The question for this entry: at which share of Se replaced by S does the volume per atom of PbSe (rock salt) reach 29.77 Å³, within 0.10 Å³? We answer it with PBE calculations in CP2K. Calculations can be done at 0, 25, 50, 75 and 100 %, and at no other setting.

Our first setting is 100 %. It gives 27.61 Å³. The first run sat at one end of the available range and came out too low, so only settings on one side remain. The next run uses 75 % and gives 28.35 Å³. Fitting a straight line to the last two runs gives an estimate of about 27 %. We take 25 %, as close as we can get, and obtain 29.76 Å³. This is within the tolerance, and the search is complete after three runs.